Among 10 crystals of space group Immm, the search is for a crystal with an effective electron mass of 0.33 mₑ, allowing 0.02 mₑ. Each candidate's effective electron mass is computed in turn with r2SCAN in the unnamed code.

The following table gives the band gap for every candidate, taken from earlier calculations.

| candidate | band gap (eV) |
|---|---|
| Ti2SiGeO8 | 1.622 |
| Sc2AlN3 | 0.882 |
| RbO | 2.264 |
| HfTiSi2O8 | 1.847 |
| MgPb2TeSe2 | 0.552 |
| Mg2SnSe3 | 0.957 |
| Hf3SnO8 | 3.413 |
| AlIn2N3 | 1.391 |
| Mg3ZnF8 | 6.404 |
| NaLiCu2Se2 | 1.216 |

In crystals of space group Immm, as earlier calculations show, a larger band gap mostly coincides with a larger effective electron mass. The search takes this tendency as its guide.

1. The first calculation, for MgPb2TeSe2, yields 0.25 mₑ.
2. Since the value is too low, the next candidate should have a larger band gap. NaLiCu2Se2, with 1.216 eV, gives 0.39 mₑ.
3. Linear estimation gives a band gap of about 0.931 eV for the target. Among the candidates left, Mg2SnSe3 lies nearest at 0.957 eV, and its result is 0.34 mₑ.

With this value close to 0.33 mₑ, the search has found its crystal after three runs.